The question here is at which biaxial strain in the (001) plane the maximum zone-centre phonon frequency without LO shift of CeCo2Si2 (I4/mmm) comes to 380.82 cm⁻¹, to within 2.00 cm⁻¹. Calculations with PET-OMat-S in UPET are used to find it. Only the following settings can be computed: -2, -1, 0, +1 and +2 %.

The first run, at 0 %, gives 370.16 cm⁻¹.

The value is below the target. With only one run we cannot yet tell the direction, so we try -1 % next, which gives 380.55 cm⁻¹.

With this, the target of 380.82 cm⁻¹ is met within the tolerance, and we stop.